We want the shear modulus of GaSb (zinc blende) to come to 32 GPa, within 1 GPa, and ask which share of Sb replaced by P achieves this. The answer comes from PET-MAD-S 1.6 calculations in UPET. We can carry out runs at 0, 25, 50, 75 and 100 % and at no other settings.

The first run, at 50 %, gives 38 GPa. Too high, then. One point says nothing about direction, so we add a run at 0 % and obtain 29 GPa.

A straight line through the last two runs reaches the target at about 17 %. The nearest setting available is 25 %, which gives 32 GPa. The run at 25 %, with 32 GPa, meets the target, and we stop after three runs.